Crystals that contain copper: picking one by its mean nearest-neighbour distance

Our task is to find, among 9 crystals that contain copper, a crystal with a mean nearest-neighbour distance of 1.94 Å, within 0.03 Å. Each candidate gets its own SevenNet-l3i5 calculation in SevenNet 0.13.0. For each candidate, the mean atomic mass is already known. Here it is:

| candidate | structure | mean atomic mass (u) |
|---|---|---|
| Cu6PtRh | P-6m2 | 85 |
| Co3Cu3Sn2 | R-3m | 76 |
| ZnCuGe2O6 | R3 | 37 |
| SrCu2Ge2 | I4/mmm | 72 |
| KCuF2 | P4/mmm | 35 |
| SrLa2Cu2O6 | I4/mmm | 54 |
| CoCu3Ag | Imm2 | 71 |
| InCuC2O6 | R-3 | 30 |
| Cu5AgI6 | Pm | 99 |

For crystals that contain copper, earlier results tell us something useful: when the mean atomic mass is higher, the mean nearest-neighbour distance is mostly larger too. So we let the mean atomic mass steer the search.

1. Our first calculation, for SrLa2Cu2O6, gives a mean nearest-neighbour distance of 2.13 Å.
2. The result is above the target, so we go for a lower mean atomic mass. With ZnCuGe2O6, at 37 u, we get 1.92 Å.

Here we find it: this is the crystal we are after.